Which biaxial strain in the (001) plane gives CsPbF3 (cubic perovskite) the in-plane stress we want?

The goal is to find the biaxial strain in the (001) plane that brings the in-plane stress of CsPbF3 (cubic perovskite) to -0.7 GPa, with a tolerance of 0.1 GPa. Each run is a MACE-MPA-0 calculation in MACE. The available runs cover -1.5, -0.75, +0.75 and +1.5 %, and no other settings.

Our first run is at +1.5 %. The result is 1.2 GPa. We move to -0.75 %, since the value so far is too high and more stretching needs more tensile stress. This run gives -0.7 GPa. We are within the tolerance now, so the search stops here after two runs.